# Which of the crystals of three elements has the wanted effective hole mass

To find a crystal with an effective hole mass of 0.453 mₑ, within 0.050 mₑ, among 14 crystals of three elements, we calculate the effective hole mass of the candidates one by one, with PBE in Quantum ESPRESSO. The crystal structures were relaxed beforehand with PBEsol. Before choosing, we list the minimum direct gap of each candidate, which earlier calculations have already provided.

<table>
<tr><th>candidate</th><th>structure</th><th>minimum direct gap (eV)</th></tr>
<tr><td>Sc2AlN3</td><td>C2/m</td><td>1.3</td></tr>
<tr><td>Si3Ge3N8</td><td>R-3m</td><td>2.8</td></tr>
<tr><td>TlBiI4</td><td>Cmmm</td><td>1.0</td></tr>
<tr><td>GaAlAs2</td><td>P-4m2</td><td>1.1</td></tr>
<tr><td>Cd4SeS3</td><td>Pm</td><td>0.9</td></tr>
<tr><td>CaMg2As2</td><td>P-3m1</td><td>1.7</td></tr>
<tr><td>CsPbBr3</td><td>Amm2</td><td>1.8</td></tr>
<tr><td>Ga2AsP</td><td>P-4m2</td><td>1.1</td></tr>
<tr><td>RbLiS2</td><td>P3m1</td><td>1.5</td></tr>
<tr><td>Al4InP5</td><td>R3m</td><td>2.0</td></tr>
<tr><td>Ga2InP3</td><td>I-4m2</td><td>1.2</td></tr>
<tr><td>In2Ge2O7</td><td>C2/m</td><td>2.1</td></tr>
<tr><td>CaZn2As2</td><td>P-3m1</td><td>0.5</td></tr>
<tr><td>Cd2SeS</td><td>P3m1</td><td>0.7</td></tr>
</table>

For crystals of three elements, earlier results suggest that where the minimum direct gap is larger, the effective hole mass is mostly larger as well. That points us toward the next candidate. The first candidate is Cd2SeS, and its effective hole mass comes out as 0.290 mₑ. Since the value is too low, we pick a candidate with a larger minimum direct gap. That is TlBiI4, at 1.0 eV, which yields 0.419 mₑ. So this is the crystal in question, and no further candidates need to be checked.